The task is to find the biaxial strain in the (001) plane at which Ti3Zn (Pmm2) has a density of 5.235 g/cm³, within 0.007 g/cm³. The runs use PET-OMat-S in UPET. Runs can be done only at -1.5, -0.75, 0, +0.75 and +1.5 %.

To begin, 0 % is tried, giving 5.268 g/cm³.

Known from physics: stretching a crystal usually lowers its density. With the current value too high, the search moves to +0.75 % and obtains 5.230 g/cm³. Since this lies within the tolerance of the target value, no further runs are needed.